Using r2SCAN+rVV10 in VASP, we search for the biaxial strain in the (001) plane at which the band gap of ZnO (zinc blende) comes to 1.01 eV, allowing a deviation of 0.01 eV. We can run the calculation only at 0, +0.75, +1.5 and +2.25 %.

At 0 %, the starting point, the calculation yields 1.08 eV. An extreme setting starts the search, and its result exceeds the target. This leaves candidates on one side only. Among them, +1.5 % comes next and gives 1.01 eV. This lies within the tolerance, and the search ends after two runs.